# Identification of a crystal with a target substitution energy among silver-doped crystals

A crystal with a substitution energy of 1.9 eV, within 0.2 eV, was searched for among 11 silver-doped crystals. To this end, the substitution energy was computed with MACE, using MACE-MPA-0+D3(BJ), for one candidate at a time.

The following table lists the candidates together with their change in volume per atom, taken from earlier calculations.

```
candidate    crystal structure                      defect  change in volume (%)
GaSe                     P-6m2  Ag-doped, cell of 32 atoms                  1.62
Hg2TeSe                    R3m  Ag-doped, cell of 28 atoms                 -1.30
SnS2                    P6_3mc  Ag-doped, cell of 24 atoms                 -1.93
MgZn7O8                   Amm2  Ag-doped, cell of 32 atoms                  1.69
CdSiN2                     R3m  Ag-doped, cell of 28 atoms                 -1.26
Cd3Cu2Sn3O8                 C2  Ag-doped, cell of 32 atoms                  0.34
Be3CdO4                     Pm  Ag-doped, cell of 32 atoms                  0.01
CuP2                    P2_1/c  Ag-doped, cell of 24 atoms                  1.89
Zn5Te4Se                   R3m  Ag-doped, cell of 40 atoms                  0.84
Mg4GeSnO8                 P3m1  Ag-doped, cell of 28 atoms                  3.10
MgZnO2                   P-4m2  Ag-doped, cell of 32 atoms                  2.14
```

Earlier results for silver-doped crystals show that those with a larger change in volume per atom mostly have a higher substitution energy. This trend was used to guide the choice of candidates.

For Ag-doped MgZnO2, the first candidate, the substitution energy was calculated as 5.8 eV.

A crystal with a smaller change in volume per atom was required, since the result was too high. For Ag-doped CdSiN2, with -1.26 %, the calculation yielded 0.9 eV.

According to a linear estimate, the target corresponded to a change in volume per atom of about -0.57 %. The next candidate was Ag-doped Be3CdO4 (0.01 %), which gave 1.9 eV.

This crystal matches the target of 1.9 eV within the tolerance and was accordingly taken as the result of the search.